# The pressure at which TaVSi2 (Pmmm) attains a chosen lattice parameter c

Here the question is at which pressure the lattice parameter c of TaVSi2 (Pmmm) comes to 4.28 Å (within 0.01 Å). Calculations with LDA in GPAW provide the answer. Runs are available at 0, 5, 10 and 20 GPa and at no other settings.

The first run, at 0 GPa, gives 4.38 Å.

The value so far is too high. Since pressure usually shortens the lattice parameters, the next run moved to 5 GPa, which gave 4.33 Å.

The linear estimate based on the last two runs is about 10.0 GPa. Running at 10 GPa, the nearest setting on offer, gives 4.28 Å.

The result falls within the tolerance, so this setting is the one we keep.